**Matching a wanted maximum atomic spin moment within crystals that contain palladium**

Among 11 crystals that contain palladium, find one with a maximum atomic spin moment of 1.24 μB (tolerance 0.10 μB). Calculations: PBE in Quantum ESPRESSO, one candidate per run.

Here are the candidates with their mean nearest-neighbour distance, taken from earlier calculations:

```
candidate  structure  mean nearest-neighbour distance (Å)
Ni5Pd3        I4/mmm                               2.6068
FeNiPdIr        Pmmm                               2.6202
CrFePd2P2      P-62m                               2.3921
MnCo9PdPt       P3m1                               2.5415
Co2Pd         I4/mmm                               2.4974
CoPd3B2         Fmm2                               2.2766
Ni7Pd          Fm-3m                               2.5354
Mn2FePd9      P4/mmm                               2.7510
FePdPt          P3m1                               2.6400
Fe2PdPt       P4/mmm                               2.6896
MnFeNiPd        Pmmm                               2.6275
```

Earlier results for crystals that contain palladium show that a larger mean nearest-neighbour distance mostly goes with a larger maximum atomic spin moment, which guides the choice here. The first candidate is FePdPt, with a maximum atomic spin moment of 3.09 μB. Above the target. A smaller mean nearest-neighbour distance is tried with CrFePd2P2 (2.3921 Å), which gives 2.62 μB. Too high. A smaller mean nearest-neighbour distance should help, so CoPd3B2 (2.2766 Å) comes next and yields 1.30 μB. It matches 1.24 μB, which ends the search after three runs.